Search over biaxial strain in the (0001) plane for a chosen Fermi velocity of LaNdBi2 (R-3m)

For LaNdBi2 (R-3m), the biaxial strain in the (0001) plane is varied until the Fermi velocity reaches 1.429 ×10⁵ m/s within 0.005 ×10⁵ m/s. All runs use PBE in VASP. The workflow accepts -3, -1.5, 0, +1.5 and +3 % as settings and no others.

The initial run is made at -1.5 % and gives 1.419 ×10⁵ m/s. The value is below the target, and the direction is not yet known. A second run is made at +1.5 %, giving 1.220 ×10⁵ m/s. The direction was wrong. A run at -3 %, on the opposite side, gives 1.432 ×10⁵ m/s. This is within the tolerance of the target, and the search ends after three runs. Exactly 1.429 ×10⁵ m/s would follow at about -2.65 %, by interpolation between the runs.

Each run mentioned so far is listed below, ordered by the time it was made.

```
strain (%)  mean Fermi velocity (×10⁵ m/s)
-1.5                                 1.419
1.5                                  1.220
-3                                   1.432
```